### Bulk modulus of Al2SbP (P-4m2) as a function of share of Sb replaced by As

This search uses PET-MAD-S 1.6 in UPET 0.3.1 to find out at which share of Sb replaced by As the bulk modulus of Al2SbP (P-4m2) comes to 68 GPa, within 1 GPa. The available settings are limited to 0, 33.3, 66.7 and 100 %.

We start at 33.3 %, which gives 65 GPa. The value is too low so far. One run is not enough to tell which direction helps, so we try 100 % next, which gives 73 GPa. A linear estimate from the last two runs points to about 58 %. The closest setting we can use is 66.7 %, and it gives 68 GPa. Close enough to 68 GPa, so no further runs are needed.